### Searching crystals that contain tellurium for a target maximum zone-centre phonon frequency without LO shift

To identify which of 12 crystals that contain tellurium has a maximum zone-centre phonon frequency without LO shift of 189.96 cm⁻¹ within 20.00 cm⁻¹, we calculate the candidates one at a time with rev-vdW-DF2 in VASP 6.6.1. For each candidate, the volume per atom is known from earlier calculations and appears in the table below.

\begin{tabular}{lrr}
\hline
candidate & structure & volume per atom (Å³) \\
\hline
WTe2 & P6\_3/mmc & 25.5 \\
B2Te3 & R-3c & 26.9 \\
Pb4TeSeS2 & Pmm2 & 28.9 \\
InTe & P6\_3/mmc & 36.3 \\
Ga2TeSe & P3m1 & 27.8 \\
BeTe & P-3m1 & 23.4 \\
Bi2Te2Se & R-3m & 32.8 \\
BTe & P-3m1 & 21.0 \\
BiSbTe3 & R3m & 33.7 \\
As2Te2Se & R-3m & 26.6 \\
NbWTe4 & P-6m2 & 26.0 \\
MoTeSe & P6\_3mc & 22.8 \\
\hline
\end{tabular}

In earlier results for crystals that contain tellurium, the maximum zone-centre phonon frequency without LO shift is mostly lower where the volume per atom is larger. This guides which candidate we examine next.

The first candidate, As2Te2Se, gives 213.73 cm⁻¹. To bring the value down, we select B2Te3, whose volume per atom of 26.9 Å³ is larger, and obtain 653.98 cm⁻¹. Contrary to the rule of thumb, B2Te3 lands further from the target, which shows that volume per atom is not all that counts. The search goes on. Being above the target, this points to a crystal with a larger volume per atom, and InTe, at 36.3 Å³, yields 196.78 cm⁻¹. This crystal is the one sought, and the search ends.